### Finding the strain along [11-20] under uniaxial stress at which ZnGeO3 (R3c) reaches a target band gap

For ZnGeO3 (R3c), we look for the strain along [11-20] under uniaxial stress that gives a band gap of 1.768 eV within 0.006 eV. Each run is a calculation with LDA in CP2K. Each run must use one of the following settings: -2, -1, 0, +1 and +2 %.

The run at −2 % serves as a starting point and gives 1.893 eV. An initial value above the target, obtained at the limit of the range, left settings on only one side to try. Next was 0 %: 1.871 eV. The value moved toward the target without reaching it. Continuing in the same direction, +1 % gives 1.820 eV. From the last two runs, a linear estimate gives about +2.0 %. The next run is made at +2 %, the setting closest to it, with the result 1.765 eV. This result lies within the tolerance of the target, and the search ends here.